# Finding a crystal with a given formation energy among crystals that contain hafnium

Goal: among 15 crystals that contain hafnium, find one whose formation energy is -0.73 eV/atom within 0.10 eV/atom. Method: r2SCAN calculations in the unnamed plane-wave code, one candidate after another. For every candidate, the mean atomic mass is already known. It is listed in the table below.

| candidate | mean atomic mass (u) |
|---|---|
| Zr3HfPb8 (Cm) | 176 |
| HfMoCO (P3m1) | 76 |
| Hf2AlCu (P4/mmm) | 112 |
| Hf2Si2PI (P4mm) | 95 |
| Hf2CO (R3m) | 96 |
| HfTi2N3 (I4/mmm) | 53 |
| HfTi3O8 (P-4m2) | 38 |
| Hf3W3C2N4 (P321) | 97 |
| Hf2Ti5NbSi8 (Pmm2) | 57 |
| ZrHf5Ni3Pt3Ge6 (Pmm2) | 121 |
| YHfN2 (R-3m) | 74 |
| Zr2HfTiO8 (P2/m) | 45 |
| ScHf5 (P-62m) | 156 |
| ZrHfRuN3 (P3m1) | 69 |
| ZrHfN2 (P4/nmm) | 74 |

The choice is guided by earlier results for crystals that contain hafnium. In these, the crystals with a higher mean atomic mass mostly also have a higher formation energy.

First, HfMoCO is calculated. The result is a formation energy of -1.07 eV/atom. The result is below the target. The next choice is a crystal with a higher mean atomic mass: Hf2Si2PI, at 95 u. It gives -0.68 eV/atom. This result is within the tolerance, so this is the crystal being sought.